At which pressure does Y2O3 (Ia-3) have a volume per atom of 14.671 Å³? A deviation of up to 0.050 Å³ is accepted. The search uses PBEsol calculations run in Quantum ESPRESSO. The set of accessible settings is limited to 0, 4, 8 and 12 GPa.

The first setting is 4 GPa. It yields 14.287 Å³. The current value is too low. It is known that pressure lowers the volume per atom. The next setting is chosen on that basis. The run uses 0 GPa. It gives 14.656 Å³. This value is within the tolerance around the target of 14.671 Å³. The search is complete after two runs.